We look for the pressure at which ScGe2SbTe5 (P3m1) has a volume per atom of 28.15 Å³, within 0.10 Å³, using r2SCAN+rVV10 in VASP 6.6.1. We can run the calculations at 0, 1, 2 and 3 GPa, and at no other settings.

The search begins with a run at 0 GPa, which gives 29.07 Å³. So far the result is too high, and pressure lowers the volume per atom. That points to 2 GPa as the next setting. It gives 27.88 Å³. With the target between the results at 0 GPa and 2 GPa, we choose 1 GPa next and obtain 28.43 Å³. There is no setting that works here. The target of 28.15 Å³ falls between the results for 1 GPa and 2 GPa, two neighbouring settings, and both miss it by more than the tolerance. 2 GPa is nearer, at 27.88 Å³. A straight-line estimate gives about 1.5 GPa.